This entry records a search for the pressure that brings the volume per atom of Fe2NiSi (F-43m) to 10.28 Å³, with a tolerance of 0.04 Å³. Each run uses PBEsol in GPAW 26.7.0. Runs can be carried out at 0, 5, 10, 15 and 20 GPa, and nowhere in between.

A first run at 0 GPa yields 10.89 Å³. At this stage the result is too high. It is known that pressure lowers the volume per atom, so the search moved to 5 GPa, which gave 10.65 Å³. On a linear estimate from the two latest runs, the target lies near 12.7 GPa. The nearest setting is 15 GPa, giving 10.26 Å³. As this is within the tolerance around the target, the search ends.